I want the pressure at which the change in volume per atom of TaSbP2I2 (P-6m2) reaches −3.6 %, within 0.2 %. I calculate it with PBE+D3(BJ) in GPAW. I have no settings other than 0.5, 1, 1.5 and 2 GPa to work with.

I start at 0.5 GPa. It gives −1.4 %. Since the first run sat at an extreme setting and gave too high a value, only one direction is left to search. The next run used 1.5 GPa. It gave −3.7 %. This is close enough to −3.6 %. The search ends after two runs. By interpolation, I estimate −3.6 % at about 1.457 GPa.